Which of the 11 crystals that contain aluminium has an entropy at 298 K of 14.5 J/(K·mol of atoms), within 0.3 J/(K·mol of atoms), is found by calculating candidates in turn with PET-OMAD-S in UPET 0.3.1.

From earlier calculations, the volume per atom of every candidate is known. The values are:

\begin{tabular}{lr}
\hline
candidate & volume per atom (Å³) \\
\hline
Al4SbP3 (P-43m) & 22.38 \\
Al2O3 (Cmc2\_1) & 13.33 \\
Al2GaSbAs2 (I-4m2) & 24.84 \\
Al3Cu (Cu3Au type) & 14.71 \\
Al4Sb3P (P-43m) & 26.68 \\
Al2GaSb2P (Cm) & 25.65 \\
V2Al (I4/mmm) & 13.86 \\
Li2AlPt (F-43m) & 13.44 \\
Al3SbAsP (Cm) & 23.89 \\
AlAgTe2 (I-42d) & 30.01 \\
Al2InAs2N (I-4m2) & 19.11 \\
\hline
\end{tabular}

Earlier results for crystals that contain aluminium show that those with a larger volume per atom mostly have a higher entropy at 298 K. This guides the choice of the next candidate. The first candidate is Al2GaSb2P. Its entropy at 298 K comes out at 31.8 J/(K·mol of atoms). Since the value exceeds the target, we move to a smaller volume per atom and take Al2O3, whose volume per atom is 13.33 Å³. The result is 14.3 J/(K·mol of atoms). This is the crystal that was looked for. The search took two runs.